## A screen of crystals of space group C2 by band gap

The target is a band gap of 1.43 eV, within 0.10 eV. There are 10 crystals of space group C2 to choose from. Candidates are calculated one by one, using PBE in VASP. The table lists the mean atomic mass of each candidate. These values are already known.

| candidate | mean atomic mass (u) |
|---|---|
| HfAg2WO6 | 67.4 |
| Ga2In2SbAs2P | 84.0 |
| Al6SbAs2P3 | 43.9 |
| Ga5Sb2As3 | 81.7 |
| Sc5Zr3Si8 | 45.2 |
| CaMgHN | 19.8 |
| CdSi2GeO7 | 32.1 |
| Li4NbSbO6 | 28.2 |
| Sc3GaIn2N6 | 43.2 |
| Si3Ge2O10 | 26.0 |

The choice is guided by earlier results. In crystals of space group C2, the mean atomic mass and the band gap mostly move in opposite directions. A higher mean atomic mass points to a smaller band gap.

The first calculation is for Si3Ge2O10. It gives a band gap of 4.40 eV. The result is above the target. A crystal with a higher mean atomic mass is needed. HfAg2WO6 has a mean atomic mass of 67.4 u, and it gives 1.40 eV. This crystal meets the target of 1.43 eV. The search is complete.